Find the strain along [001] under uniaxial stress for which the density of NbP (I4_1md) is 6.60 g/cm³, to within 0.01 g/cm³. The density comes from LDA calculations in VASP 6.6.1. The available settings are -2, -1, 0, +1 and +2 %. There are no runs at any other setting.

The first calculation, at 0 %, yields 6.63 g/cm³. We know that stretching a crystal usually lowers its density. With the current value too high, that points to +1 %, and the run there gives 6.60 g/cm³. Inside the tolerance. The search finishes after two runs.